**Identifying a crystal with a given formation energy among crystals that contain tantalum**

We search 12 crystals that contain tantalum for one with a formation energy of −0.580 eV/atom to within 0.100 eV/atom. Candidates are calculated one after another using PBEsol in CP2K 2026.2. For all candidates, the mean atomic mass is known in advance, as given in the following table.

```
candidate      structure  mean atomic mass (u)
Li2TaNbO6             C2                 38.37
Ca2ZrTaO6         P4/mmm                 44.83
Ta2NbC3             Immm                 81.81
TaNbAsP             Imm2                 94.94
Sc2TaN3O            Immm                 46.98
Ta2O5             I4/mmm                 63.13
YTaNi2Sn2            R3m                104.11
Sr2TiTaNi2As4       C222                 82.11
TaWSi2C4            P3m1                 58.63
Sc2TaNbO8           C222                 40.98
TaWN2                 Cm                 98.20
Ta3CN2             P-6m2                 97.15
```

Earlier results for crystals that contain tantalum show that those with a higher mean atomic mass mostly have a higher formation energy. This tendency guides the choice among the candidates.

We start with Sr2TiTaNi2As4, which gives −0.717 eV/atom. The result lies below the target. Moving to a higher mean atomic mass, we calculate TaNbAsP (mean atomic mass 94.94 u) and find −0.836 eV/atom. Against the expected trend, TaNbAsP moves the result away from the target, which shows that the mean atomic mass is not all that counts. We continue the search. Since the result is too low, the next candidate should have a higher mean atomic mass. We choose TaWN2, with 98.20 u, and obtain −0.649 eV/atom. This crystal is therefore the one that was sought, and the search ends after three runs.